# Which pressure gives LiInTl2Cl6 (P-3m1) the lattice parameter c I want

I wanted the pressure at which LiInTl2Cl6 (P-3m1) has a lattice parameter c of 5.765 Å, to within 0.030 Å. To find it, I ran PBE in GPAW. The only settings available for runs are 0, 2, 4 and 6 GPa.

First run: 0 GPa, result 6.355 Å. The result so far is too high. Since pressure usually shortens the lattice parameters, I moved to 4 GPa, which gives 5.898 Å. The linear estimate from the last two points is about 5.2 GPa. I ran the closest available setting, 6 GPa, and got 5.785 Å. The target of 5.765 Å is met within the tolerance, and the search stops.